Finding the biaxial strain in the (10-10) plane at which the volume per atom of LaYO3 (P-3m1) is 15.26 Å³, within 0.01 Å³, took several MACE-MPA-0 calculations in MACE 0.3.16, which I describe below. I should add that I can only run the calculations at -0.5, 0, +0.5 and +1 % and at nothing in between.

I started at 0 % and got 15.22 Å³. The value so far was too low, and since stretching a crystal usually gives it more volume, the next setting had to lie on the side that corrects this. I chose +1 %, which gave 15.32 Å³.

Drawing a straight line through the last two results puts the target at roughly +0.40 %. The closest setting I could use was +0.5 %, and there the result was 15.26 Å³. Since this lies within the tolerance, the search was complete after three runs.